The volume per atom of WS3 (ReO3 type) should reach 26.69 Å³, within 0.09 Å³. The biaxial strain in the (001) plane needed for this is found from r2SCAN calculations in VASP. Calculations are available only at the following settings: 0, +1.5, +3 and +4.5 %.

At 0 %, the first run yields 25.40 Å³. The value so far is too low. Since stretching a crystal usually gives it more volume, the next run uses +1.5 %, which gives 26.01 Å³. Drawing a straight line through the last two results puts the target near +3.2 %. At +3 %, the nearest setting, the value is 26.64 Å³. The result meets the target of 26.69 Å³ within the tolerance, so no further run is needed. The search took three runs.